Which of 15 crystals of space group P4/mmm has a shear modulus of 60.6 GPa, within 2.0 GPa? The shear modulus is calculated for one candidate at a time with PET-OMat-S in UPET. Values of the mean nearest-neighbour distance from earlier calculations are given for each candidate in the table below.

| candidate | mean nearest-neighbour distance (Å) |
|---|---|
| TiMn2Co4Sb | 2.550 |
| Al6CoPtRh4 | 2.579 |
| VZn2Au | 2.727 |
| K3BaSe2Cl | 3.233 |
| CuAg2Rh | 2.743 |
| Ta3NbMo4 | 2.798 |
| Pt4SiGe | 2.497 |
| Ta2AlCu | 2.778 |
| Ti3Rh2Mo | 2.680 |
| MgHf2IN3 | 2.293 |
| Co2Pd5Pt | 2.731 |
| MgPbSeS | 2.886 |
| K2TaBiO6 | 2.206 |
| Mg3CdTe3Se | 2.961 |
| RbYMo2O6 | 2.167 |

The choice is guided by earlier results for crystals of space group P4/mmm, in which a larger mean nearest-neighbour distance is mostly accompanied by a lower shear modulus. The first candidate is MgPbSeS, with a shear modulus of 31.8 GPa. The result falls short of the target. The next candidate is therefore Pt4SiGe, whose mean nearest-neighbour distance is smaller at 2.497 Å, and it yields 56.3 GPa. The value lies below the target, so MgHf2IN3, whose mean nearest-neighbour distance of 2.293 Å is smaller, is calculated next, giving 59.6 GPa. With 59.6 GPa, MgHf2IN3 satisfies the target of 60.6 GPa, after three runs.